On the biaxial strain in the (010) plane required for a given strain normal to the plane of Al3Ga3P4N2 (Cm)

The aim is to find the biaxial strain in the (010) plane at which the strain normal to the plane of Al3Ga3P4N2 (Cm) equals 1.7 %, within a tolerance of 0.2 %. The calculations use SevenNet-0+D3(BJ) in SevenNet 0.13.0. The set of settings at which calculations were possible is limited to -1.6, -0.8, +0.8 and +1.6 %.

A first run is made at +1.6 %, giving -1.6 %. The search has so far produced a value that is too low. As a crystal that is stretched in a plane usually gets thinner across it, the next run is made at -0.8 %, which returns 0.8 %. The last two results, joined by a straight line, indicate a setting of about -1.70 %. The next run uses the closest available value, -1.6 %, and gives 1.7 %. The target is thus reached within the tolerance, and the search ends here.